Selection from films with (010) faces on the basis of surface energy

The task is to find which of 12 films with (010) faces has a surface energy of 0.581 J/m², to within 0.060 J/m². The surface energy is calculated for one candidate at a time with PET-MAD-S 1.6+D3(BJ) in UPET. Earlier calculations give the following values of mean nearest-neighbour distance for the candidates.

\begin{tabular}{lrrr}
\hline
candidate & crystal structure & film & mean nearest-neighbour distance (Å) \\
\hline
ZnCdSeS(010) & Pmc2\_1 & 7.0 Å & 2.39 \\
Al2GaAs2P(010) & Cm & 4.0 Å & 2.34 \\
CaF2(010) & Pnma & 5.5 Å & 2.20 \\
In3Sb2P(010) & Imm2 & 6.7 Å & 2.65 \\
ZnGeN2(010) & Pna2\_1 & 6.5 Å & 1.84 \\
GaAlAs2(010) & Cm & 7.9 Å & 2.42 \\
MgSiN2(010) & Pna2\_1 & 6.5 Å & 1.77 \\
NaLi2Sc3N3Cl3(010) & Cm & 10.0 Å & 2.17 \\
Al2GaBSb2As2(010) & Cm & 6.0 Å & 2.31 \\
Zn4TeSeS2(010) & Cm & 4.0 Å & 2.31 \\
ZrHfSe4(010) & P2\_1/m & 4.0 Å & 2.56 \\
Al2In2BAs5(010) & Cm & 6.0 Å & 2.33 \\
\hline
\end{tabular}

Among films with (010) faces, a larger mean nearest-neighbour distance has generally gone with a lower surface energy in earlier results, and the search is steered accordingly.

1. The first candidate is ZrHfSe4(010), with a surface energy of 0.491 J/m².
2. Next comes ZnCdSeS(010), chosen for its smaller mean nearest-neighbour distance of 2.39 Å because the last result was too low, and it yields 0.545 J/m².

The result lies within tolerance of the target of 0.581 J/m², so the search closes with this crystal.